## Determination of the pressure required for a given lattice parameter c of La2TiRuO6 (P4/mmm)

Calculations with PBEsol, carried out in the unnamed code, are used to find the pressure at which La2TiRuO6 (P4/mmm) has a lattice parameter c of 7.6292 Å, to within 0.0040 Å. At settings other than 0, 2, 4, 6 and 8 GPa, no runs could be done.

A first run is made at 0 GPa. It gives 7.7185 Å. It is known that pressure usually shortens the lattice parameters. With the current value too high, the search therefore moves to 4 GPa, where the result is 7.6727 Å.

By a linear estimate based on the last two runs, the target lies at about 7.8 GPa. The next run is therefore at 8 GPa, with the result 7.6297 Å. Since this value satisfies the tolerance, the search terminates after three runs.